This search goes through 16 crystals of space group P2_1/c to find one with a band gap of 2.619 eV, within 0.200 eV. The band gap is calculated with r2SCAN in GPAW, one candidate at a time.

Before starting, here is the mean atomic mass of each candidate, which is already known.

| candidate | mean atomic mass (u) |
|---|---|
| HgP4 | 64.9 |
| HgP2 | 87.5 |
| ZrO2 | 41.1 |
| Ca3WO6 | 40.0 |
| Pb2O3 | 92.5 |
| TaPO | 76.0 |
| RbBSe3 | 66.6 |
| Ge2O3 | 38.7 |
| TaAsO | 90.6 |
| TaRuS4 | 68.4 |
| Pt5Se4 | 143.5 |
| RbBS3 | 38.5 |
| KAuCl4 | 63.0 |
| Sr2TaInO6 | 56.7 |
| SiS2O6 | 20.9 |
| ZrSiO4 | 30.6 |

Among crystals of space group P2_1/c, those with a higher mean atomic mass have mostly shown a smaller band gap in earlier results. That rule guides the choice here. The first candidate is ZrSiO4, and its band gap comes out as 3.104 eV. That is too high, so next is a crystal with a higher mean atomic mass: Ge2O3, at 38.7 u. It gives 2.172 eV. Using a straight line through the two latest results, the estimate is a mean atomic mass of about 34.8 u. Of the candidates left, RbBS3 (38.5 u) is closest, and its result is 2.691 eV. That value is close enough to the target of 2.619 eV, and this crystal is the one the search was after. It took three runs.